In this exercise, we search 11 crystals that contain aluminium for one with a band gap of 1.712 eV, to within 0.100 eV. Each candidate is calculated separately with r2SCAN in the unnamed code. The table below lists the formation energy for each candidate, taken from earlier calculations.

| candidate | structure | formation energy (eV/atom) |
|---|---|---|
| Al2GaSb2As | Imm2 | −0.33 |
| Al3Ga2AsP4 | R3m | −0.63 |
| Al2GaInN4 | Aem2 | −0.95 |
| LaScAl2O6 | P-3m1 | −3.36 |
| AlGaAsP | Cm | −0.59 |
| MnAlCu2 | Heusler | −0.24 |
| LaAl2Sb2 | P-3m1 | −0.40 |
| TaAlPb2O6 | Fm-3m | −2.43 |
| Ti2AlRu | P4/mmm | −0.56 |
| La2YAlO6 | P4/mmm | −3.37 |
| Ta2Al5Rh | P4/mmm | −0.30 |

For crystals that contain aluminium, a higher formation energy mostly goes with a smaller band gap, according to earlier results. This helps us decide which candidate to try. Starting with TaAlPb2O6, we get a band gap of 3.214 eV. The value is too high, so we choose Al2GaInN4, which has a higher formation energy of −0.95 eV/atom. The calculation gives 2.041 eV. The last two results, joined by a straight line, point to a formation energy of about −0.53 eV/atom. Among those left, Ti2AlRu is closest at −0.56 eV/atom. It gives 0.000 eV. A straight line through the last two results puts the target at a formation energy of about −0.89 eV/atom. Of the remaining candidates, Al3Ga2AsP4 (−0.63 eV/atom) comes nearest, and it gives 1.734 eV. The result is within the tolerance, and this crystal is the one the search was after.